The task is to find the strain along [110] under uniaxial stress at which MgF2 (rutile) has a maximum zone-centre phonon frequency without LO shift of 499.2 cm⁻¹. A deviation of 0.7 cm⁻¹ is allowed. Each run is a calculation with PBE, done in VASP. The allowed settings are -0.8, 0, +0.8 and +1.6 %. We cannot run a calculation at any other setting.

We start at 0 %. The result is 493.5 cm⁻¹. The value is below the target. We do not yet know the direction. A second run at −0.8 % gives 499.1 cm⁻¹. The target of 499.2 cm⁻¹ is reached within the tolerance. The search ends after two runs.